## Adjusting biaxial strain in the (001) plane to reach a chosen band gap in Ga2O3 (C2/m)

Calculations with PBEsol in VASP 6.6.1 were used to find the biaxial strain in the (001) plane that brought the band gap of Ga2O3 (C2/m) to 1.50 eV, within 0.04 eV. We could run the calculations at 0, +1.5, +3 and +4.5 %, and at no other settings.

Run 1 was made at 0 % and gave 2.21 eV.

The first run had used a setting at one end of the range, and its result was too high. Only settings on one side were left, so +1.5 % came next. It gave 2.00 eV.

From a straight line through the last two points, the target lay at about +5.1 %. At +4.5 %, the nearest available setting, the result was 1.48 eV.

This result was close enough to the target of 1.50 eV, within the tolerance, and the search was finished.

The table below records every run, in the order in which it was carried out.

| strain (%) | band gap (eV) |
|---|---|
| 0 | 2.21 |
| 1.5 | 2.00 |
| 4.5 | 1.48 |